### Thickness of a film with (110) faces required for a target mean nearest-neighbour distance in CaF2 (fluorite)

The question is which thickness of a film with (110) faces brings the mean nearest-neighbour distance of CaF2 (fluorite) to 2.22 Å, with a tolerance of 0.01 Å. It is answered with r2SCAN+rVV10 calculations in the unnamed plane-wave code. Only the following settings can be computed: 3.8, 9.4, 15.1 and 20.7 Å.

The first run, at 9.4 Å, gives 2.30 Å. Since the result is too high and the direction of change is unknown from one point, a run at 20.7 Å is added. It yields 2.32 Å. The change moved away from the target. A run on the other side, at 3.8 Å, gives 2.22 Å. With this result the target of 2.22 Å is met within the tolerance, after three runs in total.